### Search among crystals that contain tin for a given minimum optical phonon frequency

Among 9 crystals that contain tin, the search is for one with a minimum optical phonon frequency of 67 cm⁻¹ within 5 cm⁻¹, using SevenNet-0+D3(BJ) calculations in SevenNet, one candidate at a time. For each candidate, the bulk modulus is already known from earlier calculations:

| candidate | structure | bulk modulus (GPa) |
|---|---|---|
| MgCdSn2O6 | R3 | 141 |
| GeSn2Se6 | P-31m | 22 |
| Sr2HfSnO6 | C2/m | 153 |
| TiNiSn | half-Heusler | 127 |
| SnSiO4 | P2 | 24 |
| HfSn3SeS7 | P3m1 | 33 |
| Sn3Se4S2 | Cm | 37 |
| Ru2SnSeS2 | Pc | 108 |
| Mg2GeSnO6 | R3 | 158 |

Earlier results for crystals that contain tin show that those with a higher bulk modulus mostly have a higher minimum optical phonon frequency, and this guides the choice. The search opens with HfSn3SeS7, which gives 17 cm⁻¹. The value lies below the target, so the search turns to a higher bulk modulus and takes Ru2SnSeS2, at 108 GPa. This gives 49 cm⁻¹. According to a straight line through the last two points, a bulk modulus of about 150 GPa should meet the target. The closest remaining choice, Sr2HfSnO6 at 153 GPa, gives 67 cm⁻¹. This crystal is the one the search was looking for, found after three runs.